## Screening crystals of three elements for a given elastic constant C33

An elastic constant C33 of 156 GPa, within 10 GPa, is the target. The 13 candidates are crystals of three elements, and each is calculated individually with SevenNet-l3i5 in SevenNet. The volume per atom of each candidate is known from earlier calculations. The following table lists these values.

```json
[
  {"candidate": "MnFe2Ni9", "structure": "P4/mmm", "volume per atom (Å³)": 11.1},
  {"candidate": "VWN", "structure": "R3m", "volume per atom (Å³)": 11.4},
  {"candidate": "NbVC", "structure": "P3m1", "volume per atom (Å³)": 12.8},
  {"candidate": "AuPdSn4", "structure": "P4/mmm", "volume per atom (Å³)": 24.9},
  {"candidate": "TiCrN2", "structure": "P4/mmm", "volume per atom (Å³)": 9.3},
  {"candidate": "Cd4CF4", "structure": "I4/mmm", "volume per atom (Å³)": 14.3},
  {"candidate": "Eu2TeS", "structure": "P4/mmm", "volume per atom (Å³)": 30.9},
  {"candidate": "RbS3Cl", "structure": "R3m", "volume per atom (Å³)": 32.2},
  {"candidate": "Sc2BN3", "structure": "P-3m1", "volume per atom (Å³)": 9.4},
  {"candidate": "Co6NiPt", "structure": "P-6m2", "volume per atom (Å³)": 11.5},
  {"candidate": "CdSnN2", "structure": "P3m1", "volume per atom (Å³)": 16.4},
  {"candidate": "CoPtSi", "structure": "P6_3/mmc", "volume per atom (Å³)": 12.6},
  {"candidate": "In3AsN2", "structure": "P3m1", "volume per atom (Å³)": 19.7}
]
```

Earlier results for crystals of three elements point to a relation between volume per atom and elastic constant C33. A larger volume per atom mostly comes with a lower elastic constant C33. The search is guided by this relation. The first candidate is AuPdSn4. Its elastic constant C33 comes out as 69 GPa. A result that is too low calls for a smaller volume per atom. The candidate In3AsN2 has 19.7 Å³. It yields 156 GPa. This value is within the tolerance. The search thus ends after two runs with this crystal.